A wanted band gap among crystals that contain sulfur

Among 15 crystals that contain sulfur, we seek one whose band gap is 3.930 eV, to within 0.090 eV. Runs in CP2K with LDA give the band gap candidate by candidate. The geometries are those relaxed beforehand with r2SCAN.

The mean atomic mass of each candidate, known beforehand, appears below.

| candidate | mean atomic mass (u) |
|---|---|
| CaMg2ZnCd2S6 (Cm) | 48 |
| YScV2Si4S4 (I4mm) | 40 |
| Zn2Cd4Se5S (P3m1) | 84 |
| In3Te2S (P-3m1) | 105 |
| YCuS2 (Pnma) | 54 |
| Cd4TeSeS2 (P3m1) | 90 |
| Zn5Te2Se2S (Imm2) | 77 |
| KCSN (Pbcm) | 24 |
| AgGaS2 (P3m1) | 60 |
| Cd2SeS (I2_12_12_1) | 84 |
| MgZn4S4O (Imm2) | 43 |
| InCuSeS (C2) | 72 |
| Na3SbS4 (I-43m) | 40 |
| GaSbTeS2 (Imm2) | 77 |
| Mg6TeS5 (C2) | 36 |

The choice follows a trend seen in earlier results for crystals that contain sulfur. Those with a higher mean atomic mass mostly have a smaller band gap.

The search begins with MgZn4S4O, whose band gap is 1.345 eV. The result falls short of the target. We move to a lower mean atomic mass and pick KCSN (24 u), which gives 3.987 eV. The result matches the target of 3.930 eV within the tolerance. This is the crystal the search looks for.